Search over pressure for CoRuSi2 (P4/mmm). Goal: density 8.15 g/cm³ ± 0.02 g/cm³. Each run uses PBEsol in GPAW 26.7.0. Runs are available only at 0, 3, 6, 9 and 12 GPa.

At 0 GPa the result is 7.81 g/cm³.
Current result: too low. Because pressure raises the density, the search moves to 3 GPa. Result: 7.90 g/cm³.
From a straight line through the two latest results, the target is expected near 11.3 GPa. At 12 GPa, the nearest setting available, the result is 8.15 g/cm³.
The result lies within tolerance. Total: three runs.